Calculations with r2SCAN in VASP 6.6.1 were run on 10 crystals that contain aluminium, one at a time, to find one whose minimum direct gap reached 6.091 eV within 0.200 eV. Geometry: relaxed with PBE prior to the calculations recorded here. Candidates, with their mean atomic mass already known:

| candidate | structure | mean atomic mass (u) |
|---|---|---|
| AlInO3 | R3m | 37.96 |
| Al4AsP2N | R3m | 32.35 |
| Al2O3 | Ia-3 | 20.39 |
| SrLi3AlTe4 | P-43m | 71.76 |
| ScAlN2 | P4/mmm | 24.99 |
| Al3AsP2 | P3m1 | 36.30 |
| AlGaCu2O4 | P-6m2 | 35.97 |
| AlIn3As4 | Pmm2 | 83.89 |
| ZnAl2O4 | spinel | 26.19 |
| Al2GaBN4 | Cm | 23.82 |

For crystals that contain aluminium, earlier results showed mean atomic mass and minimum direct gap moving in opposite directions: where the mean atomic mass was higher, the minimum direct gap was mostly smaller. The candidates were chosen accordingly. The search began with ZnAl2O4. Result: 4.508 eV. Too low, so a crystal with a lower mean atomic mass was taken next: Al2O3 (mean atomic mass 20.39 u). It gave 6.048 eV. That matched the target of 6.091 eV within the tolerance, and the search among crystals stopped here.